**Search over pressure for a target lattice parameter a of VMo4Si10 (I4/mmm)**

At which pressure does the lattice parameter a of VMo4Si10 (I4/mmm) reach 3.1365 Å, within 0.0020 Å? Calculations with PBEsol in Quantum ESPRESSO answer this. Runs are possible only at 0, 2.5, 5 and 7.5 GPa.

The first run, at 5 GPa, gives 3.1473 Å.

So far the value is too high. It is known that pressure usually shortens the lattice parameters. This points to 7.5 GPa as the next setting. The result is 3.1354 Å.

This is within the tolerance. The search ends.